The aim is to locate the pressure for which Na2MgC2O6 (R-3) has an effective electron mass of 1.29 mₑ, accurate to 0.01 mₑ, and unnamed-code calculations at the r2SCAN level serve this purpose. Because runs can be performed only at 0, 2.5, 5 and 7.5 GPa, the discussion that follows is confined to these settings.

The search begins at 0 GPa, where the result is 1.19 mₑ.

A value that is too low at the very end of the range leaves only the settings on one side to be tried, and the search accordingly moved to 5 GPa, where the result was 1.26 mₑ.

A straight line through the last two runs reaches the target at about 7.1 GPa, and the nearest available setting, 7.5 GPa, gives 1.29 mₑ.

This lies within the tolerance, and the search ended there.